### Screening crystals of space group P2/m by band gap

There are 16 crystals of space group P2/m to choose from. We want one whose band gap is 0.50 eV, to within 0.10 eV. The band gap is calculated for each candidate in turn, with CP2K at the PBEsol level. The table below shows the formation energy for each candidate. These values come from earlier calculations.

```
candidate   formation energy (eV/atom)
Au3PdSn4                       -0.2349
Na3Cr3GeO8                     -1.9731
YSc2AlN4                       -1.7417
Ti4Si3Ge                       -0.5876
BaSrBi4O12                     -1.4105
BaSrNb4O12                     -2.8888
Zr5HfN6                        -2.0242
YScAl2N4                       -1.5251
BaSrP4O12                      -2.4614
Hf2GeSnO8                      -2.5979
BaSrAs4O12                     -1.8166
BaSrSb4O12                     -1.7661
ZrTi7N8                        -1.9786
AuBiS4                         -0.1493
CoNiRu2Si8                     -0.3770
ZrGe3O8                        -2.0400
```

Among crystals of space group P2/m, a higher formation energy mostly goes with a smaller band gap. This comes from earlier results. It helps us pick the next candidate. We start with Au3PdSn4. The result is 0.00 eV. This is too low. So we pick a crystal with a lower formation energy: CoNiRu2Si8, at -0.3770 eV/atom. It gives 0.00 eV. Since the value is too low, we look for a lower formation energy. Ti4Si3Ge has -0.5876 eV/atom. It gives 0.00 eV. The result is below the target. The next candidate should have a lower formation energy. We take YScAl2N4, whose formation energy is -1.5251 eV/atom, and get 0.52 eV. This crystal meets the target of 0.50 eV within the tolerance. We stop here, after four runs.